**Tuning the Debye temperature of CsLuS2 (R-3m) by share of Lu replaced by La**

For CsLuS2 (R-3m), which share of Lu replaced by La gives a Debye temperature of 236 K, within 1 K? Each run is a PET-OMat-S calculation in UPET 0.3.1. The calculations can be done at 0, 33.3, 66.7 and 100 % and at no other setting.

Start at 33.3 %. Result: 229 K.

A second run is needed to find the direction, since the value is too low. At 100 % it gives 223 K.

The last change made things worse. Going the other way, the run at 0 % gives 236 K.

The result is close enough to the target 236 K. No further run is needed.

The following table gives each run in the order it was made.

```
share replaced (%)	elastic Debye temperature (K)
33.3	229
100	223
0	236
```